**Finding the share of C replaced by Si that gives C (diamond) a desired lattice parameter a**

Calculations with PBEsol in VASP 6.6.1 are used to determine the share of C replaced by Si at which C (diamond) reaches a lattice parameter a of 3.57 Å, allowing a deviation of 0.09 Å. Calculations are available only at 0, 62.5, 87.5 and 100 %, so the answer can be given only in terms of these settings.

The search begins at 100 %, where the calculation yields 5.44 Å. The opening run used a setting at the limit of the range, and its value turned out to be too high. This left only one side of the range open, so the search moved on to 62.5 %, where the value was 4.64 Å. A linear estimate from the two latest runs gives about 12 % for the target, and the nearest available setting, 0 %, produces 3.56 Å. Since this agrees with the target of 3.57 Å within the tolerance, no further runs are needed.